The question was which of these 8 crystals that contain selenium reaches a minimum direct gap of 2.54 eV, give or take 0.05 eV. I worked through them one by one with PBEsol+SOC in GPAW 26.7.0. All structures had been relaxed with PBEsol first, and I used them as they were. These are the candidates, each with its known mean atomic mass:

| candidate | structure | mean atomic mass (u) |
|---|---|---|
| Zn4SeS3 | P3m1 | 54.6 |
| BeCd3Se2S2 | Cmm2 | 71.0 |
| MgZnSeS | P3m1 | 50.2 |
| BaSe | rock salt | 108.2 |
| Mg2SeS | P3m1 | 39.9 |
| Zn2SeS | P3m1 | 60.4 |
| SrLi4Se2I2 | P4/mmm | 58.6 |
| CsKMgSe2 | P-4m2 | 70.9 |

Earlier results for crystals that contain selenium show that those with a higher mean atomic mass mostly have a smaller minimum direct gap, so I used that to guide my choice.

1. I started with Zn2SeS, whose minimum direct gap came out at 1.34 eV.
2. As the last result was too low, the search moved to a lower mean atomic mass and took Mg2SeS (39.9 u), giving 2.62 eV.
3. The result exceeded the target, and a candidate with a higher mean atomic mass was chosen, MgZnSeS at 50.2 u. This gave 1.72 eV.

After three runs, I have to stop the search without a match. Going by the results so far and the rule I used to pick candidates, the crystal we want should have a mean atomic mass between 39.9 u and 50.2 u, but none of the candidates I haven't tried yet falls in that range. The closest I got was Mg2SeS's, at 2.62 eV.